Selecting from crystals that contain strontium by longitudinal speed of sound

Among 13 crystals that contain strontium, we look for a longitudinal speed of sound of 4.3 km/s within 0.2 km/s, computing each candidate with PBEsol in GPAW 26.7.0. The table below lists the mean nearest-neighbour distance of each candidate from earlier calculations.

| candidate | structure | mean nearest-neighbour distance (Å) |
|---|---|---|
| LiSrH3 | cubic perovskite | 2.04 |
| NaSrSb | P-62m | 3.23 |
| SrPb2 | CdI2 type | 3.16 |
| SrLi3 | Fm-3m | 3.37 |
| K2SrC2O6 | R-3m | 1.68 |
| SrSiO3 | cubic perovskite | 1.98 |
| Sr2NbAlO6 | Fm-3m | 2.09 |
| Sr2YFeO6 | Fm-3m | 2.08 |
| SrCaW2O8 | I-4 | 1.90 |
| Sr2PCl | R-3m | 3.02 |
| SrMgSi | P4/nmm | 2.95 |
| CsSrBr2Cl | Pm | 3.04 |
| SrS | rock salt | 2.99 |

Among crystals that contain strontium, a larger mean nearest-neighbour distance has mostly gone together with a lower longitudinal speed of sound in earlier results, and the search makes use of this.

We begin with SrLi3 and find 3.2 km/s.

The result lies below the target. We move to a smaller mean nearest-neighbour distance and choose CsSrBr2Cl (3.04 Å), which yields 2.7 km/s.

With CsSrBr2Cl we move away from the target despite its mean nearest-neighbour distance. We keep searching. To raise the result, we pick SrMgSi, whose mean nearest-neighbour distance is smaller at 2.95 Å. The calculation gives 5.4 km/s.

Since the result is too high, we go to a larger mean nearest-neighbour distance: Sr2PCl, at 3.02 Å, gives 4.2 km/s.

The value meets the target of 4.3 km/s within the tolerance, so this crystal is the one we want.